Selecting from manganese-doped crystals that contain copper on the basis of change in volume per atom

One at a time, 12 manganese-doped crystals that contain copper are calculated with PET-OMat-S in UPET until one shows a change in volume per atom of 0.492 %, within 0.050 %.

The distance to the site's neighbours of each candidate is known from earlier calculations and is listed below.

| candidate | crystal structure | defect | mean distance to neighbours (Å) |
|---|---|---|---|
| NiCu | P4/mmm | Mn-doped, cell of 32 atoms | 2.514 |
| AlCoCu2 | P4mm | Mn-doped, cell of 32 atoms | 2.666 |
| Al3Ni2Cu | P4mm | Mn-doped, cell of 24 atoms | 2.721 |
| Hf2Cu | I4/mmm | Mn-doped, cell of 27 atoms | 2.927 |
| Al2Cu | CdI2 type | Mn-doped, cell of 27 atoms | 2.717 |
| Cu2ZnSnS4 | I-4 | Mn-doped, cell of 32 atoms | 2.386 |
| CuSbS2 | Pnma | Mn-doped, cell of 32 atoms | 2.383 |
| LaCoCuSi2 | I-4m2 | Mn-doped, cell of 25 atoms | 2.473 |
| AlGaCu2Se4 | I-4 | Mn-doped, cell of 32 atoms | 2.515 |
| AlGaCu2O4 | P-3m1 | Mn-doped, cell of 32 atoms | 1.925 |
| Cu2O | Pn-3m | Mn-doped, cell of 48 atoms | 1.961 |
| Al6Cu2Ru | P-3m1 | Mn-doped, cell of 36 atoms | 2.526 |

Since earlier results for manganese-doped crystals that contain copper show a larger distance to the site's neighbours mostly going with a smaller change in volume per atom, the candidates are chosen accordingly.

First comes Mn-doped Al3Ni2Cu, with a change in volume per atom of 0.329 %. Since the result is too low, the next candidate has a smaller distance to the site's neighbours. This is Mn-doped AlCoCu2, at 2.666 Å, and it gives 0.496 %. So Mn-doped AlCoCu2, with 0.496 %, is the crystal sought, found after two runs.